# Search among films with (11-20) faces that contain bismuth for a target surface energy

I looked for a crystal among 16 films with (11-20) faces that contain bismuth with a surface energy of 0.630 J/m², within 0.030 J/m², calculating the surface energy for one candidate at a time with PBEsol in VASP 6.6.1.

For reference, the candidates and their mean nearest-neighbour distance, known from earlier calculations, are:

```
candidate          crystal structure    film  mean nearest-neighbour distance (Å)
BiSbTe(11-20)                   P3m1   8.8 Å                                 2.90
TlBiTeSe(11-20)                  R3m   8.7 Å                                 2.86
Bi4Te2Se(11-20)                 R-3m   8.8 Å                                 2.91
Na6BiSb(11-20)                 P-6m2   8.0 Å                                 3.06
AgBiS2(11-20)                   R-3m   6.0 Å                                 2.64
Bi3Se2S(11-20)                 P-3m1   9.0 Å                                 2.72
NaBiSeS(11-20)                   R3m   6.1 Å                                 2.69
BiSb(11-20)                      R3m   6.7 Å                                 2.86
Lu2Pt2BiSb(11-20)                R3m   9.2 Å                                 2.72
BaAgBi(11-20)               P6_3/mmc   4.9 Å                                 2.95
Bi(11-20)                       R-3m  11.3 Å                                 2.98
GaInBiSb(11-20)                  R3m   9.1 Å                                 2.73
Cu2SnBi(11-20)                 P-6m2   8.5 Å                                 2.60
Lu2BiP(11-20)                   R-3m   4.0 Å                                 2.69
Bi2TeSe(11-20)                  R-3m   4.7 Å                                 2.74
NiPdBi2(11-20)                 P-3m1   8.4 Å                                 2.64
```

For films with (11-20) faces that contain bismuth, earlier calculations show that the surface energy mostly falls as the mean nearest-neighbour distance rises: a larger mean nearest-neighbour distance usually comes with a lower surface energy. This guided my choice.

The surface energy of Na6BiSb(11-20), the first candidate, is 0.409 J/m². Since the result falls short of the target, the next candidate has a smaller mean nearest-neighbour distance. I took BaAgBi(11-20) (2.95 Å) and obtained 0.638 J/m². The search therefore ends here, with this crystal as the one sought.